## WMoSe4 (Pmmn): setting the density by varying the strain along [010] under uniaxial stress

The question is at which strain along [010] under uniaxial stress the density of WMoSe4 (Pmmn) reaches 8.25 g/cm³, within 0.01 g/cm³. This is answered by calculations with PBE+D3(BJ) in the unnamed plane-wave code. Apart from -1, -0.5, 0, +0.5 and +1 %, no settings are accessible to the runs.

At 0 %, a value of 8.33 g/cm³ is obtained. The value so far is too high. Since stretching a crystal usually lowers its density, the next run uses +1 %, which gives 8.25 g/cm³. The target of 8.25 g/cm³ is thus met within tolerance, and the search stops here.